This search uses PBE+D3(BJ) in VASP 6.6.1 to find out at which biaxial strain in the (0001) plane the strain normal to the plane of MoSeS (P-6m2) comes to −0.699 %, within 0.070 %. Runs can be done only at -2, -1, +1 and +2 %, and at no other settings.

The search opens with a run at −2 %. The result is 0.752 %. So far the result is too high, and a crystal that is stretched in a plane usually gets thinner across it. That points to −1 %, and the run there gives 0.374 %. By a linear estimate from the last two points, the target sits at about +1.8 %. The run at +2 %, the closest available, gives −0.713 %. This result is within tolerance, and the search is done.